**Target maximum zone-centre phonon frequency without LO shift of Si3Ge (P2/m): scan over biaxial strain in the (100) plane**

The question was at which biaxial strain in the (100) plane the maximum zone-centre phonon frequency without LO shift of Si3Ge (P2/m) would come to 400.62 cm⁻¹, with a tolerance of 0.70 cm⁻¹. Calculations with SevenNet-0 in SevenNet were used to answer it. The available settings were -2.4, -1.6, -0.8 and 0 %, and no runs were made at other values.

We started at 0 %, which gave 395.56 cm⁻¹. The opening run sat at one end of the range of settings, and its result was too low. That left settings on one side only, and the run at -0.8 % that followed gave 400.99 cm⁻¹.

With this result inside the tolerance, the search was complete after two runs. By interpolating between the runs, we estimated that exactly 400.62 cm⁻¹ lay at about -0.745 %.